## Selecting among crystals of two elements by transverse speed of sound

There are 15 crystals of two elements to choose from. We look for one with a transverse speed of sound of 3.3 km/s, within 0.1 km/s, calculating one candidate at a time with PBEsol in the unnamed code.

For each candidate, the mean atomic mass is known in advance, as listed below.

```
candidate  structure  mean atomic mass (u)
InPd5            R32                 107.8
Cr3B2         P4/mbm                  35.5
Nb4W5          P-3m1                 143.4
Al5Co         I4/mcm                  32.3
SnO2            Pbca                  50.2
Ta3Ir          Pm-3n                 183.8
HfAl2         P6/mmm                  77.5
ZrB2          P6/mmm                  37.6
Ta7Ir           Pm-3                 182.4
V7Ni          I4/mmm                  51.9
Pd3Se2           R32                  95.4
MgTe             R3m                  76.0
Cu7Pd          Fm-3m                  68.9
MgAl            R-3m                  25.6
LaPd5         P6/mmm                 111.8
```

Among crystals of two elements, a higher mean atomic mass has in earlier results mostly gone together with a lower transverse speed of sound. The search draws on this tendency.

1. A first calculation for Pd3Se2 gives a transverse speed of sound of 2.0 km/s.
2. The value lies below the target. A lower mean atomic mass is called for, and ZrB2, at 37.6 u, gives 6.3 km/s.
3. The straight line through the previous two results points to a mean atomic mass of about 77.9 u. The nearest candidate left is HfAl2, whose mean atomic mass is 77.5 u. The result is 3.0 km/s.
4. Through the two latest results we draw a straight line, which meets the target near a mean atomic mass of 73.9 u. We take MgTe, with 76.0 u, and obtain 1.7 km/s.
5. For MgTe, the value moved the wrong way. So the mean atomic mass does not decide the matter alone. The search proceeds. The next candidate, SnO2, has a lower mean atomic mass of 50.2 u, since the last result was too low. It gives 3.3 km/s.

This lies within the tolerance. This crystal is the one that was sought.